**GaInS3 (Cmc2_1): setting the minimum direct gap by biaxial strain in the (010) plane**

The question is which biaxial strain in the (010) plane brings the minimum direct gap of GaInS3 (Cmc2_1) to 1.454 eV, within 0.020 eV. Calculations with rVV10 in the unnamed plane-wave code answer it. The set of possible settings is limited to -1.5, -0.75, 0, +0.75 and +1.5 %.

First setting: 0 %. Result: 1.390 eV. The value falls short of the target. One run cannot show which way to go. A second run at +1.5 % gives 1.145 eV. The step increased the distance to the target. The search reverses to -0.75 %, which gives 1.505 eV. No setting meets the target. The neighbouring settings -0.75 % and 0 % bracket 1.454 eV. Neither result is within the tolerance. The closer one is -0.75 %, at 1.505 eV. A straight line between the two reaches 1.454 eV at about -0.42 %.